The aim is the biaxial strain in the (0001) plane that brings the in-plane stress of GaInP2 (P3m1) to 1.123 GPa within 0.200 GPa. The calculations use PW91 in SIESTA. Calculations are available only at -1.6, -0.8, +0.8 and +1.6 %.

At -1.6 %, the first calculation yields -2.414 GPa.
It is known that more stretching needs more tensile stress. As the result was too low, the search moved to +0.8 % and obtained 1.141 GPa.
The target of 1.123 GPa is thus met within the tolerance, and the search stops here.